A target change in volume per atom sought across point defects in crystals that contain selenium

This entry documents a search among 10 point defects in crystals that contain selenium for a change in volume per atom of -1.2 % (tolerance 0.1 %), evaluating candidates individually with rev-vdW-DF2 in CP2K. The table below lists, for each candidate, the distance to the site's neighbours obtained in earlier calculations.

| candidate | crystal structure | defect | mean distance to neighbours (Å) |
|---|---|---|---|
| TaMoSe3S | P3m1 | 8.33% As, +1% biaxial strain in the (0001) plane | 2.6485 |
| Pt3Se4S2 | P3m1 | Cl-doped, cell of 36 atoms | 2.6111 |
| HgSe | zinc blende | Au-doped, cell of 32 atoms | 2.5841 |
| SnPbTeSe | R3m | 25% Cl | 3.1598 |
| W2TeSe2S | P3m1 | 25% P | 2.4018 |
| HfPt3Te4Se4 | P3m1 | I-doped, cell of 36 atoms | 2.7564 |
| NbWSe4 | P-6m2 | Ta-doped, cell of 24 atoms | 2.5927 |
| Pb3TeSeS | P3m1 | P-doped, cell of 24 atoms | 3.0333 |
| W4SeS7 | Pm | 7.14% P | 2.4288 |
| TiPtTe2Se2 | Pm | P-doped, cell of 24 atoms | 2.4512 |

For point defects in crystals that contain selenium, earlier results indicate that distance to the site's neighbours and change in volume per atom mostly rise together. Candidates with a larger distance to the site's neighbours are therefore expected to have a larger change in volume per atom.

1. The search starts with I-doped HfPt3Te4Se4, which gives 0.2 %.
2. To bring the result down, a crystal with a smaller distance to the site's neighbours is chosen, namely P-doped TiPtTe2Se2 at 2.4512 Å, and it yields -3.1 %.
3. The straight line through the two most recent results reaches the target at a distance to the site's neighbours of about 2.6269 Å. Cl-doped Pt3Se4S2, whose distance to the site's neighbours of 2.6111 Å is nearest, yields 0.5 %.
4. A linear estimate from the last two results places the target near a distance to the site's neighbours of 2.5356 Å. The closest remaining candidate is Au-doped HgSe, at 2.5841 Å, which yields -1.2 %.

The result is close enough to -1.2 %, so this is the crystal that was looked for. The search took four runs.